### Picking a crystal with a set band gap from crystals that contain germanium

The aim is to find, among 12 crystals that contain germanium, a crystal with a band gap of 1.36 eV within 0.10 eV. Candidates are calculated one after another with HSE06 in VASP. All geometries had been relaxed with PBEsol prior to the calculations reported here. The known values of the mean atomic mass for all candidates are as follows.

```
candidate            mean atomic mass (u)
GeSn (zinc blende)                     96
Mg4GeBr4 (P-43m)                       54
TiGeN2O (Cc)                           33
ScInSiGeO7 (P1)                        34
SiGeSn2O8 (Pm)                         39
Ge3SnO8 (C2/m)                         39
Mg8Ge3Sn (Pm-3m)                       44
Ge4SnTe4Se (R3m)                      100
SiGe (I2_12_12_1)                      50
Sr6GeSnO2 (Pmma)                       75
Rb2GeSnBr6 (P4/mmm)                    84
HfSiGe2O8 (Pmmm)                       40
```

For crystals that contain germanium, earlier results suggest that the mean atomic mass and the band gap tend to move in opposite directions. Candidates with a higher mean atomic mass are therefore expected to have a smaller band gap. The search begins with Rb2GeSnBr6. Its band gap is 0.34 eV. The value falls short of the target, so the next choice is Sr6GeSnO2, whose mean atomic mass is lower at 75 u. Its result is 0.28 eV. Against expectation, Sr6GeSnO2 gives a value further from the target, so the mean atomic mass is only part of the picture. The search continues. Since the value is too low, we turn to Mg4GeBr4, with a lower mean atomic mass of 54 u. The result is 1.35 eV. With this result, the search has found its crystal after three runs.